Calculations with r2SCAN in VASP 6.6.1 were run for Pt7IrSi8 (Pm) to find the biaxial strain in the (100) plane giving a density of 12.59 g/cm³, within 0.04 g/cm³. Runs could be carried out only at -3, -1.5, 0, +1.5 and +3 %.

Starting at 0 %, the calculation returned 12.37 g/cm³.

So far the value had been too low. It is established that stretching a crystal usually lowers its density, so -3 % was chosen for the next run, and it gave 12.77 g/cm³.

From the last two runs, a linear estimate placed the target near -1.7 %. We used the closest available setting, -1.5 %, and obtained 12.58 g/cm³.

This met the requirement, and no further runs were made.